Among 10 crystals of space group R-3m, we looked for an effective electron mass of 0.52 mₑ to within 0.04 mₑ, calculating one candidate at a time with PBEsol in Quantum ESPRESSO. Each candidate's minimum direct gap had been calculated earlier. These values are given below.

| candidate | minimum direct gap (eV) |
|---|---|
| YOF | 5.0 |
| Rb2MgC2O6 | 4.2 |
| Na3AgO2 | 1.6 |
| SnSiO4 | 2.8 |
| Ca2PI | 1.8 |
| KAsS2 | 1.7 |
| Al4InN5 | 3.2 |
| SrMgTe2 | 2.0 |
| AlAuS2 | 2.0 |
| SrCdF4 | 4.5 |

The choice followed earlier results for crystals of space group R-3m, in which a larger minimum direct gap was mostly accompanied by a larger effective electron mass.

First calculated was YOF, with an effective electron mass of 1.33 mₑ. Too high. The next candidate, SrMgTe2, had a smaller minimum direct gap of 2.0 eV and came out at 0.36 mₑ. The last two results, on a straight line, pointed to a minimum direct gap of about 2.5 eV. Among those left, SnSiO4 (2.8 eV) was nearest. Its result was 0.55 mₑ. This was the crystal we were looking for, so the search ended after three runs.